Which of 9 crystals of four elements has an electronic permittivity of 5.76, within 0.06? To find out, the electronic permittivity is calculated with PBEsol in VASP, one candidate at a time.

The following table lists the band gap of the candidates, known from earlier calculations.

<table>
<tr><th>candidate</th><th>structure</th><th>band gap (eV)</th></tr>
<tr><td>CsRbPt3S4</td><td>Fmm2</td><td>1.45</td></tr>
<tr><td>Sc2Ga3InN6</td><td>P-3m1</td><td>1.38</td></tr>
<tr><td>Ba2ZrPbO6</td><td>I4/m</td><td>2.18</td></tr>
<tr><td>HfSi2GeO8</td><td>C2/m</td><td>3.24</td></tr>
<tr><td>LaYGa2O6</td><td>I-42m</td><td>3.63</td></tr>
<tr><td>Cs2AgPCl6</td><td>Fm-3m</td><td>0.69</td></tr>
<tr><td>SrZrSO2</td><td>P4/mmm</td><td>1.87</td></tr>
<tr><td>ZrHfN2F2</td><td>P-4m2</td><td>3.39</td></tr>
<tr><td>TiGeN2O</td><td>Cc</td><td>2.58</td></tr>
</table>

A pattern from earlier results for crystals of four elements helps here: those whose band gap is larger mostly have an electronic permittivity that is lower.

The search starts with Ba2ZrPbO6, whose electronic permittivity turns out to be 5.29.

That is too low, so the next candidate should have a smaller band gap: SrZrSO2, at 1.87 eV. It gives 5.79.

That is close enough to the target to end the search, after two runs, with this crystal.